The question here is which of 9 crystals of space group I-4 that contain oxygen has a band gap of 6.536 eV, within 0.200 eV. The band gap is calculated with HSE06 in the unnamed plane-wave code, one candidate at a time. All crystal structures were first relaxed with PBEsol, and the calculations were then done on those structures. The following table lists the known mean atomic mass of each candidate.

```
candidate   mean atomic mass (u)
NaInRe2O8                  53.19
LiGeBO4                    22.05
SrCaZrRuO6                 41.60
ZrHf2TiO8                  52.01
ScPO4                      23.32
SrCaTiPbO6                 47.88
KAuRe2O8                   61.37
CuAuRe2O8                  63.41
GaPO4                      27.45
```

Earlier results for crystals of space group I-4 that contain oxygen show that those with a higher mean atomic mass mostly have a smaller band gap. This guides the choice of the next candidate.

The first candidate is SrCaTiPbO6, whose band gap comes out at 3.214 eV. The value lies below the target. The next candidate, GaPO4, has a lower mean atomic mass of 27.45 u and yields 6.734 eV. This is the crystal we were looking for, and the search ends here.